The task is to find the shear strain between [001] and [100] that brings the mean nearest-neighbour distance of TiPd (Pmma) to 2.7250 Å, within 0.0010 Å. Each run is a SevenNet-l3i5 calculation in SevenNet. Runs are available only at 0, +1.12, +2.25 and +3.38 %.

The starting point is 0 %. There the value is 2.7448 Å. The first run used an extreme setting. Its value is too high. Only settings on one side remain. The next run uses +1.12 %. It gives 2.7382 Å. Fitting a straight line to the last two runs gives about +3.4 %. So the next run is at +3.38 %. It gives 2.7250 Å. This meets the target within the tolerance. The search took three runs.